**Target maximum zone-centre phonon frequency without LO shift for PtS2 (CdI2 type): search over the biaxial strain in the (0001) plane**

For PtS2 (CdI2 type), the biaxial strain in the (0001) plane is to be found at which the maximum zone-centre phonon frequency without LO shift comes to 337.58 cm⁻¹, with a tolerance of 0.60 cm⁻¹. The runs are done with PBE+D3(BJ) in the unnamed plane-wave code. Only the settings -1.6, -0.8, 0, +0.8 and +1.6 % can be used for the runs.

First, -0.8 % is tried. This gives 334.02 cm⁻¹.
Too low a value is found, but one run does not show the direction. A second run at 0 % gives 331.32 cm⁻¹.
A straight line through the last two runs reaches the target at about -1.85 %. The nearest available setting, -1.6 %, gives 337.97 cm⁻¹.
The result lies close enough to the target, and no further runs are needed. In total, three runs were made.